Among 11 crystals of three elements, a crystal is sought with a minimum direct gap of 1.46 eV, within a tolerance of 0.09 eV. The minimum direct gap of each candidate is calculated in turn with r2SCAN+D3(BJ), using GPAW 26.7.0.

For each candidate, the mean nearest-neighbour distance has been determined in earlier calculations. These values are collected below.

| candidate | structure | mean nearest-neighbour distance (Å) |
|---|---|---|
| CdH2O2 | P-3m1 | 1.23 |
| GaInS2 | P-3m1 | 2.43 |
| Mo2Se3S | P2/m | 2.46 |
| In3As2P | Imm2 | 2.57 |
| MgGeO3 | P4mm | 1.85 |
| ZnPS3 | C2/m | 2.13 |
| Li2TlSb | Heusler | 3.02 |
| Ga8Te3Se5 | P3m1 | 2.48 |
| HfSeS | P2_1/m | 2.58 |
| Sr2AuAs | Heusler | 3.27 |
| ZrGeTe4 | Cmc2_1 | 2.72 |

Earlier results for crystals of three elements show that those with a larger mean nearest-neighbour distance mostly have a smaller minimum direct gap, and this guides the choice of candidates. The search begins with ZrGeTe4, whose minimum direct gap is calculated to be 0.56 eV. Since the value falls short of the target, the next candidate should have a smaller mean nearest-neighbour distance. The choice falls on ZnPS3 (2.13 Å), which gives 2.82 eV. A straight line through the preceding two results meets the target at a mean nearest-neighbour distance of approximately 2.49 Å. The candidate closest to this is Ga8Te3Se5, with 2.48 Å, and it yields 0.88 eV. Drawing a straight line through the two most recent results, the target corresponds to a mean nearest-neighbour distance of approximately 2.38 Å. The closest remaining candidate is GaInS2, at 2.43 Å, which gives 1.51 eV. The search thus concludes with GaInS2, whose value of 1.51 eV meets the target.